At which share of Al replaced by Ga does the formation energy of MgAl2O4 (spinel) reach −3.2572 eV/atom, within 0.0500 eV/atom? LDA calculations in SIESTA 5.4.2 answer this. No setting other than 0, 25, 50, 75 and 100 % can be run.

Run one, at 50 %: −3.0424 eV/atom.

Above the target, and with one run the way to go is unclear. The run at 100 % gives −2.5957 eV/atom.

The linear estimate from the last two runs is about 26 %. The closest setting available is 25 %, which gives −3.2719 eV/atom.

This is within the tolerance, so the search ends.